At what share of P replaced by N does InP (zinc blende) have a mean nearest-neighbour distance of 2.55 Å, within 0.02 Å? PET-OMAD-S runs in UPET 0.3.1 are used to find out. The available settings are 0, 25, 50, 75 and 100 %, and nothing in between can be run.

A first calculation at 50 % returns 2.29 Å.

Too low so far. With a single point the direction is unknown, so 100 % is tried next, giving 2.16 Å.

The result drifted from the target. Reversing to 25 % gives 2.34 Å.

The change helped but did not suffice. At 0 %, further along, the value is 2.55 Å.

That is within the tolerance of the target, so the search ends.